We search 12 crystals of space group Pmn2_1 that contain silicon for a lattice parameter a of 3.54 Å, within 0.03 Å, calculating one candidate at a time with CHGNet 0.3.0 in the chgnet package.

The table lists the mean atomic mass of each candidate, which we already know.

```
candidate,mean atomic mass (u)
NiPtSiGe,89
SiGeO4,27
NiPdSiGe,66
ZnSiB2C,25
V2CoRuSi2,53
NiPtSi2,77
PdPtSi2,89
Ti2NiIrSi2,67
CoNiSiGe,55
PtIrSiGe,122
HfNiSi2,73
SnSiO4,35
```

Among crystals of space group Pmn2_1 that contain silicon, a higher mean atomic mass mostly goes with a larger lattice parameter a, according to earlier results. This guides our next pick. First we calculate PtIrSiGe, which gives a lattice parameter a of 3.70 Å. We need a lower value, so we choose NiPtSiGe, with a lower mean atomic mass of 89 u. Its result is 3.57 Å. So this is the crystal we want. The search takes two runs in total.